The search asks which of 10 crystals that contain germanium has a maximum zone-centre phonon frequency without LO shift of 151.45 cm⁻¹, within 10.00 cm⁻¹. The maximum zone-centre phonon frequency without LO shift is calculated with PET-OMat-S in UPET, one candidate at a time.

For each candidate, the volume per atom is already available from earlier calculations and is collected in the table that follows.

| candidate | volume per atom (Å³) |
|---|---|
| HfTiGe2 (R-3m) | 18.793 |
| Co3GeSnS2 (R-3m) | 14.812 |
| ZrNiSi2Ge2 (F222) | 15.830 |
| Si2Ge3Pb (P3m1) | 25.319 |
| W2MoSi4Ge2 (C2/m) | 14.201 |
| PdRuGe (P4/nmm) | 15.550 |
| HfSiGe2O8 (C2) | 17.927 |
| CrGeTe2 (P-3m1) | 25.840 |
| Ge2Pb3Te5 (R-3m) | 31.917 |
| Zr2NbGe6 (C222) | 17.713 |

The choice of candidates followed a trend seen in earlier results for crystals that contain germanium, where a larger volume per atom mostly comes with a lower maximum zone-centre phonon frequency without LO shift. A first calculation, for HfTiGe2, returns 271.19 cm⁻¹. The result is too high. A crystal with a larger volume per atom is chosen next, namely CrGeTe2, with 25.840 Å³, and the calculation gives 167.33 cm⁻¹. That result is too high, so the next candidate is a crystal with a larger volume per atom: Ge2Pb3Te5, whose volume per atom is 31.917 Å³. It gives 155.34 cm⁻¹. This crystal is the one that was looked for, and the search stopped here.